The question for this part of the work was which of 11 crystals of space group I-4m2 reaches a minimum direct gap of 3.548 eV, within 0.200 eV. We answered it with PBE0@PBE calculations in GPAW 26.7.0, one candidate after another. Before these calculations, the crystal structures had been relaxed with PBEsol.

The mean atomic mass of every candidate is already known and is listed in the table below.

```
candidate	mean atomic mass (u)
YTaSi2O8	38
Lu2AsPO8	49
Si2SnC3	35
Al2Ga5InN8	39
Si2PbC3	50
SiGe	50
Zn2CdS3	57
KLiZnS2	35
AlGa2AsP2	51
HfSiO4	45
Cd3Te2S	104
```

For crystals of space group I-4m2, previous results indicate that the minimum direct gap tends to be smaller where the mean atomic mass is higher, and the choice of the next candidate followed this trend.

The search opened with Cd3Te2S, which gave 2.036 eV.

As that fell short of the target, Zn2CdS3 followed, a crystal with a lower mean atomic mass (57 u), and it gave 3.479 eV.

That matches the target of 3.548 eV, and the search was complete.